The aim is to find the biaxial strain in the (100) plane at which the density of YScIn2N4 (Cm) equals 6.45 g/cm³, within a tolerance of 0.02 g/cm³. The calculations use PBE in VASP. The set of settings at which calculations were possible is limited to -2, -1, 0, +1 and +2 %.

Calculated at 0 %, the value is 6.64 g/cm³. The value obtained so far is too high. Since stretching a crystal usually lowers its density, the next run uses +2 %, which gives 6.45 g/cm³. With this result inside the tolerance, the search is complete after two runs.